We ask at which share of Te replaced by Se the lattice parameter c of ZnCd3Te4 (Amm2) reaches 11.966 Å, within 0.040 Å. We answer this with PBEsol calculations in VASP. Calculations are available only at 0, 25, 50, 75 and 100 %.

We start at 0 %. This gives 12.788 Å. At the edge of the available range, the first setting gives a value above the target. The search is thus restricted to one side. Setting 50 % is tried next and yields 12.350 Å. Fitting a straight line to the last two points gives roughly 94 %. The nearest setting we can use is 100 %. It returns 11.977 Å. The target, 11.966 Å, is thus met within the tolerance. In total the search took three runs.